### Which biaxial strain in the (100) plane gives BaTiO3 (P4mm) the wanted electronic permittivity

For BaTiO3 (P4mm), the biaxial strain in the (100) plane is varied until the electronic permittivity comes within 0.010 of 6.203. All runs use PBEsol in the unnamed plane-wave code. Calculations can be run at -1, -0.5, 0, +0.5 and +1 % and at no other settings.

First run: 6.100 at +1 %. An extreme setting was tried first. The value it gave was too low. Only one direction is left open. With +0.5 %, the value is 6.153. By a straight line through the last two results, the target lies at about +0.03 %. 0 % is the nearest setting that can be used. It gives 6.207. The result meets the target within the tolerance. No further runs are needed.